I wanted to find the strain along [1-100] under uniaxial stress at which CrS2 (CdI2 type) has a volume per atom of 16.563 Å³ (tolerance 0.020 Å³), so I ran VASP with rev-vdW-DF2 at several settings. The settings available to me are -2.4, -1.2, 0, +1.2 and +2.4 %, and nothing in between.

I began with 0 %, which gave 16.753 Å³. The last result was too high, and since stretching a crystal usually gives it more volume, −1.2 % was the sensible next setting. That run gave 16.665 Å³. A linear estimate from the two latest runs gives about −2.6 %. The nearest available setting is −2.4 %, and there the result was 16.574 Å³. Close enough to the target, so I stopped here.